The question for this entry: which of 11 crystals that contain indium has a band gap of 3.1 eV, within 0.2 eV? We calculate the band gap with G0W0@PBEsol in VASP 6.6.1, one candidate at a time. Keep in mind that the geometries were taken from an LDA relaxation done beforehand. We have the mean atomic mass for all candidates in hand. Here it is.

| candidate | mean atomic mass (u) |
|---|---|
| Sc3InN4 (Cmmm) | 38.2 |
| Sc2AlInN4 (Pmmm) | 36.0 |
| Y3InN4 (Cmmm) | 54.7 |
| GaIn2P3 (Cm) | 65.4 |
| Al2GaInP4 (Pm) | 45.3 |
| InAlN2 (R-3m) | 42.5 |
| YAlIn2N4 (P2/m) | 50.2 |
| AlGaIn2O6 (P-6m2) | 42.2 |
| GaIn2N3 (P-3m1) | 56.9 |
| In2Si2O7 (C2/m) | 36.2 |
| ScAlGaInO6 (R3) | 35.2 |

Earlier results for crystals that contain indium show that those with a higher mean atomic mass mostly have a smaller band gap. We use this to guide the choice among the candidates.

First up is AlGaIn2O6, with a result of 3.8 eV. Above target, so we go to Al2GaInP4, whose mean atomic mass is higher at 45.3 u. Result: 2.0 eV. A linear estimate from the last two results points to a mean atomic mass of about 43.4 u. The closest remaining candidate is InAlN2, at 42.5 u. It gives 3.2 eV. The result lies within the tolerance, so this crystal is the one we wanted.